The aim was to find the biaxial strain in the (001) plane at which the density of states near the Fermi level of Ba2IrO4 (I4/mmm) reached 0.495 states/eV per atom within 0.005 states/eV per atom. This was determined from rSCAN calculations in VASP 6.6.1. The geometries used here were taken from earlier relaxations with r2SCAN. The grid of settings comprised -2, -1, 0, +1 and +2 % only.

A first calculation was made at +2 % and gave 0.576 states/eV per atom. A value that was too high came from the first run, which used an extreme setting. The remaining settings all lay on one side, so 0 % was taken next, with a result of 0.520 states/eV per atom. From the last two points, a linear estimate put the target at roughly −0.9 %. The closest setting, −1 %, was used next and gave 0.498 states/eV per atom. This lay close enough to the target of 0.495 states/eV per atom, and the search stopped after three runs.